Out of 13 crystals that contain silicon, I looked for one with an effective electron mass of 0.521 mₑ, within 0.030 mₑ. Each candidate was calculated in turn using LDA in VASP.

For each of the candidates, the band gap is known from previous calculations. These values are given below.

| candidate | structure | band gap (eV) |
|---|---|---|
| SnSiO4 | P-6m2 | 2.923 |
| Si3SnO8 | P3 | 3.413 |
| MgCu2SiSe3S | Cm | 1.062 |
| SiO2 | rutile | 5.673 |
| Zn2SiGeN4 | P2_1 | 2.889 |
| ZnIn2SiO6 | I4/m | 0.861 |
| ZnCu2SiS4 | I-42m | 1.329 |
| Si5PbN8 | Pm | 1.636 |
| Si7Ge8Sn | F-43m | 0.357 |
| Hf3Si3N8 | R3 | 2.698 |
| Ba3TaGa3Si2O14 | P321 | 3.916 |
| Si2GeN4 | P1 | 3.861 |
| YNbSiGeO8 | I-4m2 | 3.009 |

For crystals that contain silicon, earlier results suggest that a larger band gap usually goes with a larger effective electron mass. This trend helped to decide which candidate to try next.

The calculation for Ba3TaGa3Si2O14, the first candidate, gives 0.583 mₑ.

The value is above the target, so the next candidate has a smaller band gap. This is Si2GeN4 (3.861 eV), which gives 0.504 mₑ.

This is within the tolerance, so this crystal is the one that was being looked for.